Using LDA in Quantum ESPRESSO, the density of states near the Fermi level was computed candidate by candidate to find, among 12 crystals of space group Pmn2_1, one at 0.700 states/eV per atom within 0.020 states/eV per atom. The calculations were carried out on structures relaxed with PBEsol. The following table contains the mean atomic mass of all candidates, which was known in advance.

```
candidate  mean atomic mass (u)
CrCS                       32.0
CoPdB2                     46.7
NiPdSn2                   100.6
PdIrSiGe                   99.8
NiPdGe2                    77.6
PdPtGe2                   111.7
MnCoB2                     33.9
NiPdSi2                    55.3
Pt2SiSn                   134.2
MgCuO2                     30.0
FeCoB2                     34.1
PtIrSiGe                  122.0
```

Among crystals of space group Pmn2_1, a higher mean atomic mass had mostly gone with a lower density of states near the Fermi level in earlier results, and this was used to select the next candidate.

1. The calculation for CoPdB2, the first candidate, yielded 0.458 states/eV per atom.
2. The result fell short of the target, so a candidate with a lower mean atomic mass was calculated next. For MgCuO2, with 30.0 u, the result was 0.701 states/eV per atom.

The result met the target of 0.700 states/eV per atom within the tolerance, and this crystal was taken as the one sought.